## Screening crystals of space group Cmmm that contain cobalt for a target shear modulus

Among 11 crystals of space group Cmmm that contain cobalt, we searched for one with a shear modulus of 70 GPa, within 2 GPa, calculating one candidate at a time with LAMMPS at the MEAM level. Earlier calculations provide the volume per atom for every candidate, as summarized below.

| candidate | volume per atom (Å³) |
|---|---|
| Cr5Co | 11.636 |
| CoCu3 | 11.758 |
| MnCo2Ni5 | 11.126 |
| FeCoNi2 | 11.266 |
| MnCo3 | 11.254 |
| Fe7Co5Ni2 | 11.642 |
| Fe7Co | 11.652 |
| FeCoNi6 | 11.116 |
| MnFe2Co3 | 11.561 |
| Fe4Co3Ni | 11.620 |
| CoNi3 | 10.977 |

Among crystals of space group Cmmm that contain cobalt, a larger volume per atom has mostly gone with a lower shear modulus in earlier results, and the choice of candidates is guided by this.

A first calculation for Fe7Co5Ni2 gives 49 GPa. As the result is too low, FeCoNi2 was taken next because of its smaller volume per atom, 11.266 Å³, and it gives 83 GPa. Being too high, this led us to a candidate with a larger volume per atom, namely Fe4Co3Ni (11.620 Å³), for which the calculation gives 69 GPa. With this result, the search has found the crystal it was looking for, after three runs.